Task: find the biaxial strain in the (001) plane at which the band gap of Ba3Ge2B6O16 (P-1) reaches 4.22 eV, within 0.01 eV. Calculations with PBEsol in GPAW answer this. Only the following settings are available for runs: -2, -1, 0, +1 and +2 %.

A first calculation at 0 % yields 4.32 eV.
The result exceeds the target. A second run at +1 %, to find the direction, gives 4.27 eV.
A straight-line estimate gives about +2.0 %. The nearest setting, +2 %, yields 4.22 eV.
The result lies within the tolerance, and no further runs are needed.

For reference, the runs described above are tabulated below in chronological order.

| strain (%) | band gap (eV) |
|---|---|
| 0 | 4.32 |
| 1 | 4.27 |
| 2 | 4.22 |